Our goal is to find, among 10 point defects in crystals that contain sulfur, a crystal with a change in volume per atom of -1.73 %, to within 0.09 %. The change in volume per atom is calculated with PBE+D3(BJ) in VASP, one candidate at a time.

Earlier calculations give us the distance to the site's neighbours of every candidate, as listed here:

\begin{tabular}{lrrr}
\hline
candidate & crystal structure & defect & mean distance to neighbours (Å) \\
\hline
WMo3Se2S6 & Cm & Ta-doped, cell of 24 atoms & 2.4720 \\
Bi2Sb2Se3S3 & Pm & 16.7\% P & 2.6703 \\
HfSnTe2S2 & P3m1 & Ga-doped, −0.5\% biaxial strain in the (0001) plane, cell of 24 atoms & 2.6767 \\
W2Se3S & P3m1 & P-doped, cell of 24 atoms & 2.4200 \\
MoS2 & P6\_3/mmc & P-doped, +0.75\% biaxial strain in the (0001) plane, cell of 24 atoms & 2.4114 \\
ZrHfSeS3 & Pm & Cl-doped, cell of 24 atoms & 2.6891 \\
ZrSeS & P3m1 & Bi-doped, cell of 27 atoms & 3.0736 \\
SnSeS & P6\_3mc & 25\% Sb, +1.6\% biaxial strain in the (0001) plane & 2.7895 \\
TaWSeS3 & P3m1 & Nb-doped, cell of 24 atoms & 2.4603 \\
ZrSnS4 & P2/m & 12.5\% P & 2.6218 \\
\hline
\end{tabular}

For point defects in crystals that contain sulfur, earlier results suggest that a larger distance to the site's neighbours mostly goes with a larger change in volume per atom. That tells us which candidate to try. The first candidate is Ga-doped HfSnTe2S2, which gives -0.07 %. Too high. P-doped MoS2, whose distance to the site's neighbours is 2.4114 Å, is smaller in distance to the site's neighbours and gives -1.76 %. That settles it: this is the crystal we were looking for, found after two runs.